## Determination of the shear strain between [001] and [110] that yields a prescribed band gap in SrBrF (P4/nmm)

A sequence of runs with PBEsol in VASP is carried out to identify the shear strain between [001] and [110] at which the band gap of SrBrF (P4/nmm) equals 5.005 eV within 0.004 eV. The settings considered here are restricted to 0, +1.8, +3.6 and +5.4 %.

At 0 %, a value of 5.022 eV is obtained.

The first calculation used the setting at one end of the range and gave a value above the target. The search was accordingly restricted to the remaining side, where +3.6 % yielded 4.973 eV.

From a straight line through the two most recent results, the target is expected at about +1.2 %. The run is made at +1.8 %, the nearest available setting, and gives 5.007 eV.

This lies within the tolerance, and the search was concluded after three runs.